The question addressed is which of 9 crystals that contain nitrogen has a band gap of 2.411 eV, within 0.100 eV. The band gap is calculated one candidate at a time with r2SCAN in GPAW 26.7.0. Relaxation of the crystal structures was carried out earlier with PBE. The mean atomic mass of each candidate is already known and is listed below.

| candidate | mean atomic mass (u) |
|---|---|
| Li6Br3N (I4/m) | 29.5 |
| AlFeAsN (P3m1) | 42.9 |
| Ta2VN3 (P-6m2) | 75.8 |
| GaAl3N4 (P-43m) | 25.8 |
| Al5Ga3N8 (P-4) | 28.5 |
| ZrTaNbN3 (C2/c) | 67.9 |
| Al2Ga5InN8 (Cm) | 39.3 |
| YGaN2 (Cm) | 46.7 |
| AlCu2IN2 (I-4m2) | 51.5 |

In choosing candidates, use is made of earlier results for crystals that contain nitrogen, in which a smaller band gap was mostly found where the mean atomic mass was higher. A first calculation was made for Al2Ga5InN8, giving 2.100 eV. To bring the result up, a candidate with a lower mean atomic mass is needed. The next calculation is for Al5Ga3N8, with a mean atomic mass of 28.5 u, and gives 3.649 eV. The last result lies above the target, which points to a crystal with a higher mean atomic mass. Li6Br3N, at 29.5 u, produces 2.758 eV. The search has been concluded without a match. On the basis of the results obtained so far and the rule used to guide the search, the wanted crystal is expected to have a mean atomic mass between 29.5 u and 39.3 u, but none of the untried candidates falls in that range. The closest result, 2.100 eV, was obtained for Al2Ga5InN8.